Searching among films with (110) faces for a target ionisation energy

The task is to find, among 12 films with (110) faces, a crystal whose ionisation energy is 5.5 eV, within 0.1 eV. Each candidate is calculated in turn with HSE06 as implemented in VASP. Prior to these calculations, the structures were relaxed with PBEsol.

Earlier calculations provide the band gap for every candidate. These values are collected below.

| candidate | crystal structure | film | band gap (eV) |
|---|---|---|---|
| RbBr(110) | CsCl type | 14.4 Å | 4.650 |
| Al3Sb2P(110) | – | 13 Å, P at the surface | 1.229 |
| ZnCdTe2(110) | I-42d | 11.1 Å | 2.362 |
| AlN(110) | rock salt | 5.7 Å | 1.955 |
| Ga2PN(110) | – | 8 Å, N at the surface | 0.762 |
| AlAs(110) | zinc blende | 12.0 Å | 1.663 |
| Na2Mg2SbAs(110) | Pmma | 9.0 Å | 1.531 |
| ZrNF(110) | half-Heusler | 3.6 Å | 4.777 |
| CsCl(110) | rock salt | 9.7 Å | 5.433 |
| LiH(110) | rock salt | 14.1 Å | 4.014 |
| SiGeSn(110) | C2/m | 7.9 Å, H-capped | 2.274 |
| BeSe(110) | zinc blende | 7.3 Å | 3.479 |

Earlier results for films with (110) faces show that those with a larger band gap mostly have a higher ionisation energy. This tendency guides the choice among the candidates.

The first candidate is AlAs(110), with an ionisation energy of 5.8 eV. The result lies above the target. Moving to a smaller band gap, we calculate Ga2PN(110) (band gap 0.762 eV) and find 5.5 eV. This value agrees with the target of 5.5 eV within the tolerance, so this crystal is the one looked for.